The question addressed here is which biaxial strain in the (001) plane gives LaYSc2O6 (Cm) a band gap of 3.431 eV, with a tolerance of 0.010 eV. The answer is obtained from vdW-DF-cx calculations in SIESTA 5.4.2. Prior to these calculations, all structures were relaxed with LDA. Calculations are available only at the following settings: -1, 0, +1 and +2 %.

A first calculation is carried out at 0 %. It gives 3.228 eV. The value falls short of the target, but one run alone does not indicate the direction of change. A second calculation at -1 % gives 3.137 eV. A straight line through the last two runs reaches the target at about +2.2 %. The nearest available setting is +2 %, which gives 3.424 eV. As this lies within the tolerance, the search terminates here.